Screening crystals of space group Cm for a target formation energy

Which of 10 crystals of space group Cm has a formation energy of -0.311 eV/atom, within 0.020 eV/atom? The candidates are calculated one by one with rev-vdW-DF2 in VASP 6.6.1. The following table gives the mean atomic mass of every candidate, which is known in advance.

| candidate | mean atomic mass (u) |
|---|---|
| Ta2W2Te7S | 137.90 |
| Ga6Se5S | 70.44 |
| NbMo3Te6Se2 | 108.69 |
| Bi2Te2S | 141.04 |
| In6Se5S | 92.99 |
| In6Sn3Te11Se | 120.36 |
| Mo4Te4Se3S | 96.93 |
| Al6Se5S | 49.07 |
| MoTeN3F3 | 40.32 |
| Mo4Te7Se | 113.00 |

For crystals of space group Cm, earlier results indicate that the formation energy is mostly higher where the mean atomic mass is higher. The choice of the next candidate follows this. For Mo4Te4Se3S, the first candidate, the calculated formation energy is -0.490 eV/atom. This is too low, so a crystal with a higher mean atomic mass is taken next: In6Sn3Te11Se, whose mean atomic mass is 120.36 u. It gives -0.275 eV/atom. A straight line through the last two results puts the target at a mean atomic mass of about 116.44 u. Mo4Te7Se comes nearest among those left, at 113.00 u. It gives -0.301 eV/atom. This crystal is the one looked for, and no further candidates need to be examined.